This entry determines, by calculations with r2SCAN in the unnamed plane-wave code, the pressure that brings the density of Ti2CS (P6_3/mmc) to 4.74 g/cm³ within 0.01 g/cm³. Runs can be performed only at 0, 2.5, 5 and 10 GPa.

The first calculation, at 0 GPa, yields 4.66 g/cm³. The search has so far produced a value that is too low. Because pressure raises the density, it proceeds to 2.5 GPa, where the result is 4.72 g/cm³.

The last step went the right way but not far enough, so the next run is at 10 GPa, further on. It gives 4.89 g/cm³. The target falls between the results at 2.5 GPa and 10 GPa. The setting 5 GPa lies between them, and there the result is 4.78 g/cm³. Settings 2.5 GPa and 5 GPa, which are neighbours, give results either side of 4.74 g/cm³, and neither lies within the tolerance, so no setting is found. The closest result is that of 2.5 GPa, namely 4.72 g/cm³. A straight-line estimate puts the target at about 3.3 GPa.